### Selection of a crystal by band gap among crystals of space group I-4m2 that contain oxygen

Among 10 crystals of space group I-4m2 that contain oxygen, one with a band gap of 1.4 eV (tolerance 0.1 eV) is sought. Each candidate is calculated in turn at the PBE level in the unnamed code.

Values of volume per atom for each candidate, from earlier calculations, are listed below.

| candidate | volume per atom (Å³) |
|---|---|
| TaNbO | 17.76 |
| Zn5S3O2 | 16.64 |
| NiGe3O4 | 22.47 |
| MgZn2O3 | 12.27 |
| La2O3 | 17.21 |
| Mg2ZnO3 | 12.25 |
| La2NbO5 | 14.28 |
| Zn2Cd3O5 | 14.89 |
| Zn3S2O | 17.18 |
| Bi2Te2O | 39.51 |

Earlier results show that band gaps of crystals of space group I-4m2 that contain oxygen mostly fall as their volumes per atom rise. The choice of candidates follows this.

The first candidate is NiGe3O4. Its band gap comes out as 0.6 eV.

Below target. Next is La2NbO5, with a smaller volume per atom (14.28 Å³). Result: 0.0 eV.

Contrary to expectation, La2NbO5 lies further from the target. Factors other than the volume per atom evidently matter, and the search goes on. Since the value is below the target, Mg2ZnO3 is chosen next for its smaller volume per atom of 12.25 Å³. It yields 2.2 eV.

The linear estimate is a volume per atom of about 12.99 Å³. Among the candidates not yet calculated, MgZn2O3 is closest with 12.27 Å³. It gives 1.4 eV.

This crystal is the one sought, and the search ends.